## Crystals that contain nickel with a prescribed volume per atom

Problem: which of 11 crystals that contain nickel has a volume per atom of 11.78 Å³, within 0.20 Å³? The volume per atom is calculated with r2SCAN in VASP, one candidate at a time.

Known in advance for every candidate: the mean atomic mass.

| candidate | mean atomic mass (u) |
|---|---|
| MnNi9PdPt (P4mm) | 73.72 |
| NiBiO3 (R3m) | 63.13 |
| AlNi (CsCl type) | 42.84 |
| NiSb (rock salt) | 90.23 |
| HfNi2Sn (Heusler) | 103.65 |
| HfNiO3 (R3c) | 57.04 |
| Nb7NiSi8 (Pm) | 58.36 |
| Ni2PtIrSi4 (Pm) | 77.13 |
| BaNiF4 (Cmc2_1) | 45.34 |
| Al4NiCuPt2 (Cmmm) | 77.54 |
| NiHg4 (Im-3m) | 172.21 |

Within crystals that contain nickel, earlier results show that candidates with a higher mean atomic mass mostly have a larger volume per atom. The next candidate is chosen accordingly. The first candidate is NiSb. Its volume per atom comes out at 17.79 Å³. Too high. Next is a crystal with a lower mean atomic mass, namely AlNi (42.84 u), which gives 11.73 Å³. The tolerance is met, and the search ends with this crystal.